Task: among 8 point defects in crystals that contain selenium, find one with a maximum gap near the Fermi level of 1.24 eV, within 0.01 eV. Method: LAK. Program: VASP. One candidate per run. Table: distance to the site's neighbours for each candidate, from earlier calculations.

| candidate | crystal structure | defect | mean distance to neighbours (Å) |
|---|---|---|---|
| Bi2Sb2Te4SeS | – | Pb-doped, sheet, cell of 20 atoms | 3.2541 |
| Pb6SeS5 | C2/m | 16.7% Bi | 2.9843 |
| Li4PbSe2I2 | P4/mmm | 25% S | 2.6214 |
| WSeS | – | 25% As, sheet | 2.5656 |
| PbSe | rock salt | 6.25% Bi | 3.0793 |
| ZrPtSe2S2 | – | 25% I, sheet | 3.2209 |
| ZnCd2SeS2 | Imm2 | 25% In | 2.6447 |
| Cd4Se3S | P-43m | Br-doped, cell of 32 atoms | 2.9688 |

The choice uses a trend seen before in point defects in crystals that contain selenium. Crystals of this kind with a larger distance to the site's neighbours mostly have a smaller maximum gap near the Fermi level.

First candidate: ZrPtSe2S2 with 25% I. Its maximum gap near the Fermi level comes out at 0.33 eV.

The last result is too low, so the search moves to a smaller distance to the site's neighbours. WSeS with 25% As (2.5656 Å) gives 1.50 eV.

A straight line through the last two results puts the target at a distance to the site's neighbours of about 2.7112 Å. Of the candidates left, ZnCd2SeS2 with 25% In comes nearest with 2.6447 Å, and it gives 1.24 eV.

It meets the target of 1.24 eV within the tolerance. The search stops after three runs.